**Finding the biaxial strain in the (001) plane at which Sc3Al3Ga2P8 (Cmm2) reaches a target minimum direct gap**

We sought the biaxial strain in the (001) plane at which the minimum direct gap of Sc3Al3Ga2P8 (Cmm2) reaches 0.771 eV, within 0.009 eV, using LDA calculations in GPAW. Structural relaxation had been carried out beforehand with r2SCAN. Only the settings -1.6, -0.8, 0, +0.8 and +1.6 % are accessible in the present set of runs.

We started at 0 %, which gives 0.732 eV. Being too low, the result alone does not indicate the way to go, so we tried -1.6 % next and obtained 0.635 eV.

From a straight line through the two most recent points, the target lies at roughly +0.64 %. At +0.8 %, the closest setting available, we obtain 0.773 eV. The result agrees with the target of 0.771 eV within the tolerance, so the search stopped here.

Below, each run discussed in this section is listed in the sequence in which it was made.

| strain (%) | minimum direct gap (eV) |
|---|---|
| 0 | 0.732 |
| -1.6 | 0.635 |
| 0.8 | 0.773 |